In this part I wanted to find out which of 11 films with (100) faces has an ionisation energy of 3.7 eV, within 0.1 eV. I calculated the ionisation energy for one candidate at a time with r2SCAN+D3(BJ) in the unnamed plane-wave code.

The following table shows the band gap of the candidates, as known from earlier calculations.

| candidate | crystal structure | film | band gap (eV) |
|---|---|---|---|
| BaCdPF(100) | P4/nmm | 6.6 Å | 1.012 |
| LaScO3(100) | Pnma | 5.8 Å | 3.787 |
| ZrHfO4(100) | Pmmn | 7.2 Å | 4.062 |
| ZnCd2Se2S(100) | I-4m2 | 4.2 Å | 2.348 |
| Sc4Se2SO3(100) | C2 | 4.4 Å | 2.148 |
| NaScZn4N4(100) | P2/m | 5.8 Å | 1.066 |
| ThGeO4(100) | I4_1/amd | 10.9 Å | 4.384 |
| SrO2(100) | Cmcm | 5.2 Å | 3.027 |
| LaSbO4(100) | Pbcn | 8.1 Å | 3.136 |
| HfO2(100) | P4_2/nmc | 8.9 Å | 3.755 |
| V2O5(100) | Pmmn | 5.3 Å | 2.742 |

For films with (100) faces, earlier results suggest that the ionisation energy is mostly higher when the band gap is larger. I used this rule to pick candidates.

I began the search with LaSbO4(100) and obtained 6.9 eV. To bring the result down, I went to BaCdPF(100), which has a smaller band gap (1.012 eV). Its result was 3.7 eV. So this is the crystal I was searching for, and I stopped at this point.